We look for the share of Bi replaced by Sb that brings the formation energy of MgBi2O6 (P4_2/mnm) to -1.42 eV/atom, with a tolerance of 0.03 eV/atom, using PBEsol calculations in the unnamed plane-wave code. The set of available settings is limited to 0, 25, 50, 75 and 100 %.

We start at 75 %, which gives -1.68 eV/atom.

That value is too low, but a single run does not show in which direction to move. A second run at 25 % gives -1.43 eV/atom.

That is within the tolerance, so 25 % is the answer, with a value of -1.43 eV/atom.